Using SIESTA with PBE, we search for the biaxial strain in the (0001) plane at which the band gap of CaZnO2 (P3m1) equals 2.50 eV, allowing 0.01 eV. The crystal structures were relaxed beforehand with PBEsol. Runs can be performed at -2, -1, 0, +1 and +2 %, but not at any intermediate setting.

We start at -1 %, which gives 2.55 eV. Too high so far. To see which way to move, we add a run at -2 %, giving 2.59 eV. Fitting a straight line to the last two runs gives about +0.2 %. Running at 0 %, the nearest setting, yields 2.50 eV. This is within the tolerance, so the search ends here after three runs.